Among 11 crystals of space group P6/mmm that contain zinc, one with a formation energy of -0.216 eV/atom, within 0.020 eV/atom, is sought. The formation energy is calculated for one candidate at a time at the PBE level with GPAW. For each candidate, the mean nearest-neighbour distance obtained in earlier calculations is summarised in the table below.

```
candidate   mean nearest-neighbour distance (Å)
Cs2Zn3TeN2                                2.500
LiZn3B                                    2.332
Cs2Zn3SeN2                                2.489
Cs2Zn3SN2                                 2.484
Zn4CuRu                                   2.518
LaZn3Si2                                  2.699
ZnBe5                                     2.203
YZn5                                      2.677
CaZn5                                     2.706
LiZnC12                                   1.697
YZn3C2                                    2.373
```

Earlier results for crystals of space group P6/mmm that contain zinc show that a larger mean nearest-neighbour distance mostly goes with a lower formation energy, and this trend is used to guide the choice of candidates.

Calculation of the first candidate, Zn4CuRu, gives -0.028 eV/atom. The value exceeds the target, so a candidate with a larger mean nearest-neighbour distance is chosen. For CaZn5 (2.706 Å), -0.220 eV/atom is obtained. This crystal is therefore the one sought, and the search was ended after two runs.